Among 16 crystals of four elements, the task is to identify a crystal whose Young's modulus equals 44.4 GPa within 7.0 GPa. Each candidate in turn is calculated with MACE-MPA-0+D3(BJ) in MACE.

The formation energy of each candidate, known from earlier calculations, is listed in the table below.

| candidate | structure | formation energy (eV/atom) |
|---|---|---|
| BaSrSO | P4/mmm | -2.3748 |
| ZnAl4CdO8 | F-43m | -2.7319 |
| Sr2SnPbO6 | Fm-3m | -2.1589 |
| Pt2SnSe3S3 | Cm | -0.4293 |
| ZnAlInO4 | Imma | -2.2131 |
| NaSc2AgO4 | C2/m | -2.7158 |
| In7BAs2P6 | Pm | -0.0768 |
| ZrHfBr6Cl2 | P1 | -1.8045 |
| Bi2Sb2Te3Se3 | Pm | -0.2752 |
| InAgTeS | C2 | -0.3077 |
| Al3As2PO12 | C2 | -2.3888 |
| Sc4ZrHfO10 | Amm2 | -3.7257 |
| GaB3PN3 | Cm | -0.4129 |
| YSc2InO6 | R3 | -3.2437 |
| Li4Sn2SO5 | Cm | -1.7791 |
| Bi2Sb2Te5S | Pm | -0.2151 |

Earlier results suggest a useful rule for crystals of four elements: where the formation energy is higher, the Young's modulus is mostly lower. The search followed this rule in choosing candidates.

The search begins with Sr2SnPbO6, for which the calculation gives 174.2 GPa. As this is above the target, the next candidate is Bi2Sb2Te5S, whose formation energy of -0.2151 eV/atom is higher. Its calculation yields 40.8 GPa. This value meets the target within the tolerance, so this crystal is the one being looked for.